## Search among crystals of space group P6/mmm for a target elastic constant C13

Sought is the crystal among 9 crystals of space group P6/mmm with an elastic constant C13 of 41.78 GPa, within 6.00 GPa. The elastic constant C13 is calculated one candidate at a time with PET-OMAD-S in UPET 0.3.1.

Values of formation energy already calculated for the candidates are collected in the following table.

```
candidate  formation energy (eV/atom)
LaMg3Si2                        −0.18
NbB2                            −0.78
ZnBe5                            0.10
ZrBe5                           −0.25
LaYRu6B4                        −0.42
AlB2                            −0.04
SrZn3Cu2                        −0.17
LiPt5                           −0.07
HfTa3B8                         −0.81
```

In choosing among the candidates, use is made of the observation that, for crystals of space group P6/mmm, a higher formation energy mostly goes with a lower elastic constant C13.

For LaYRu6B4, the first candidate, the elastic constant C13 comes out as 140.87 GPa. This is too high, so a crystal with a higher formation energy is taken next: ZnBe5, with 0.10 eV/atom. It gives 18.75 GPa. A straight line through the last two points meets the target at a formation energy of about 0.00 eV/atom. The nearest remaining crystal is AlB2 (−0.04 eV/atom), which gives −0.44 GPa. Contrary to the rule of thumb, AlB2 lies further from the target, which shows that the formation energy alone does not decide. The search goes on. Since the value is too low, LaMg3Si2 is calculated next for its lower formation energy of −0.18 eV/atom. The result is 35.98 GPa. The search among the crystals ends here, since this one fulfils the condition.